Which of 16 crystals of three elements has a mean nearest-neighbour distance of 2.9015 Å, to within 0.0300 Å? To answer this, candidates are calculated one after another with PBEsol, using SIESTA 5.4.2. The known values of mean atomic mass for the candidates are collected in the table below.

```
candidate         structure  mean atomic mass (u)
MgNi3C                Pm-3m                    42
MoPbO3     cubic perovskite                    70
KInF4                 I-4m2                    38
Mg3CdO4                  Pm                    31
Ta2VN3                  P-6                    76
InAuSn                   Cm                   144
TiNbC2               P4/mmm                    41
ZnSiN2                 R-3m                    30
Si6SnPb               P-42m                    62
Si3Ge3N8               Imm2                    30
NaScS2                 R-3m                    33
Li2ZnGe               F-43m                    38
InAlN2                 R-3m                    42
HfTiSi2              Pmn2_1                    71
LiCuPd2             Heusler                    71
CsHg4As3             P4/mmm                   145
```

Earlier results for crystals of three elements show that those with a higher mean atomic mass mostly have a larger mean nearest-neighbour distance, and this guides the choice of candidates.

The search started from TiNbC2, for which the calculated mean nearest-neighbour distance is 2.1920 Å. Because the result is too low, a candidate with a higher mean atomic mass followed, namely CsHg4As3 with 145 u. The calculated value is 2.8860 Å. This crystal meets the requirement, and the search is accordingly closed.